The shear strain between [001] and [010] at which the mean nearest-neighbour distance of ZrHfTi4N6 (C2) reaches 2.139 Å, within 0.001 Å, is sought by calculations with PET-OMat-S in UPET. Calculations are available for 0, +1.12, +2.25 and +3.38 % only.

Starting at 0 %, a value of 2.143 Å is obtained. A value that is too high was obtained in the first run, which used the extreme setting. Only one side is therefore left, and +2.25 % is run next, giving 2.136 Å. A linear estimate from the last two runs places the target at about +1.3 %, so the nearest available setting, +1.12 %, is used. It gives 2.139 Å. This result lies within the tolerance, so no further runs are made.

The table below gives every run in the order performed.

| strain (%) | mean nearest-neighbour distance (Å) |
|---|---|
| 0 | 2.143 |
| 2.25 | 2.136 |
| 1.12 | 2.139 |